Solving for biaxial strain in the (11-20) plane at a prescribed band gap of Zn3CdSe2S2 (R3m)

We seek the biaxial strain in the (11-20) plane that brings the band gap of Zn3CdSe2S2 (R3m) to 1.70 eV, within 0.02 eV, using r2SCAN+D3(BJ) calculations in the unnamed plane-wave code. The admissible settings are -1.2, 0, +1.2 and +2.4 %, and no others.

The first run is at 0 % and gives 1.85 eV.

The result exceeds the target. To find the direction, a second run is made at +1.2 %, giving 1.70 eV.

The result lies within the tolerance around the target 1.70 eV. The search stops after two runs.